At which biaxial strain in its plane does the mean nearest-neighbour distance of SnTeS (single layer) come to 2.730 Å, within 0.001 Å? I tried to answer this with PBE calculations in GPAW 26.7.0. The settings available to me were limited to -0.5, 0, +0.5 and +1 %.

My first run, at +0.5 %, gives 2.734 Å.

So far the value was too high. It is well established that stretching a crystal usually moves its atoms apart, so the next setting to try was -0.5 %, and it gave 2.726 Å.

The linear estimate from the last two runs is about 0.00 %. The nearest setting I can use is 0 %, which gives 2.730 Å.

Since this is within the tolerance, there was no need for another run.

I have gathered all of these runs in the table that follows, listed in the order I ran them.

| strain (%) | mean nearest-neighbour distance (Å) |
|---|---|
| 0.5 | 2.734 |
| -0.5 | 2.726 |
| 0 | 2.730 |